Here the pressure is varied until the lattice parameter c of NiSi (Pnma) lies within 0.0050 Å of 5.6608 Å. Every run uses SevenNet-l3i5 and the program SevenNet. The calculations can be carried out only at the following settings: 0, 1.5, 3, 4.5 and 6 GPa.

At 0 GPa the calculation gives 5.6845 Å. It is known that pressure usually shortens the lattice parameters. With the present result too high, that points us towards 1.5 GPa, and the calculation there gives 5.6601 Å. We are within the tolerance, so the search is complete. If we interpolate between the calculated points, exactly 5.6608 Å corresponds to about 1.46 GPa.